### A worked search: mean nearest-neighbour distance across crystals that contain tantalum

Our question: which of 10 crystals that contain tantalum has a mean nearest-neighbour distance of 2.4649 Å, within 0.0100 Å? We calculate the mean nearest-neighbour distance for one candidate at a time, with PET-OMAD-S in UPET.

Each candidate's mean atomic mass is known in advance. The table gives it:

```
candidate,mean atomic mass (u)
Na2TaNbO6 (P4/mmm),41.6
Ta2Ru3MoSi3 (Amm2),93.9
Ta3CN2 (C2/m),97.1
TaW2N3 (R32),98.4
Ta5Pt3Si8 (Pm),107.2
K2TaVO6 (Amm2),40.6
Ba2TaBiO6 (Pmm2),76.1
TiTaWC3 (I4mm),74.8
Ti3Ta3Cu2Ru4 (P-3m1),101.5
Ta3Al2Si2C3 (R3m),68.9
```

For crystals that contain tantalum, past results show a trend. When the mean atomic mass is higher, the mean nearest-neighbour distance is mostly larger as well. We let this guide the search. Candidate one is Ta3CN2, with a result of 2.1455 Å. To bring the value up, the next candidate has a higher mean atomic mass: Ta5Pt3Si8 (107.2 u). The result is 2.4733 Å. This crystal meets the target, 2.4649 Å, and we stop after two runs.